The biaxial strain in the (001) plane at which SrNbCrPbO6 (F-43m) reaches a target mean nearest-neighbour distance

Using PBE in Quantum ESPRESSO, we determine the biaxial strain in the (001) plane at which SrNbCrPbO6 (F-43m) attains a mean nearest-neighbour distance of 2.1529 Å, to within 0.0020 Å. We compute this quantity only at -2.25, -1.5, -0.75 and 0 %.

The search begins at -1.5 %, which yields 2.1288 Å. So far the value is too low. The known trend that stretching a crystal usually moves its atoms apart points toward 0 %, and the run there produces 2.1530 Å. The result meets the tolerance, and no further runs are needed.